At which strain along [010] under uniaxial stress does the band gap of Si6GeSn (Pm) reach 0.456 eV, to within 0.005 eV? We answer this with BLYP calculations in SIESTA. Structure relaxation had been done separately, with PBEsol. Only the settings -0.75, 0, +0.75 and +1.5 % are available for runs.

At 0 %, the first result is 0.393 eV. This is too low, and one run does not tell us which way to go. A second run at +0.75 % gives 0.445 eV. That moved toward the target but not far enough. The next run, at +1.5 %, gives 0.458 eV. The run at +1.5 % gives 0.458 eV, which meets the target of 0.456 eV. This took three runs. An interpolation between the runs puts the exact value of 0.456 eV at about +1.385 %.